Tuning the band gap of Hf3Se2S4 (single layer) by biaxial strain in its plane

Looking for the biaxial strain in its plane that gives Hf3Se2S4 (single layer) a band gap of 0.746 eV (within 0.020 eV). Using PBE in GPAW. We can compute at -1.5, -0.75, 0, +0.75 and +1.5 % and at no other settings.

Started at +1.5 %. Result: 1.111 eV.

The value from the first run was too high. That run was already at an end of the available settings. So the search moves to the one side left. Next is 0 %, with 0.932 eV.

By a straight line through the last two points, the target lies at about -1.56 %. The run at -1.5 %, the closest setting available, gives 0.735 eV.

This is within the tolerance of the target. The search ends.

Here are the runs in the order they were done.

```
strain (%),band gap (eV)
1.5,1.111
0,0.932
-1.5,0.735
```